## Finding the share of Se replaced by Te at which MgSe (rock salt) attains a chosen density

I sought the share of Se replaced by Te at which the density of MgSe (rock salt) reaches 4.52 g/cm³ within 0.03 g/cm³, using LAK calculations in VASP 6.6.1. Calculations can be carried out only at the following settings: 0, 16.7, 66.7, 83.3 and 100 %.

The initial calculation at 100 % resulted in 4.66 g/cm³. Starting from an extreme setting gave a value that was too high. With every remaining setting on one side, 83.3 % was tried next, and the result was 4.59 g/cm³.

The last two runs, joined by a straight line, point to about 67 %. At 66.7 %, the closest available setting, I obtained 4.51 g/cm³. With this value inside the tolerance, I stopped the search after three runs in total.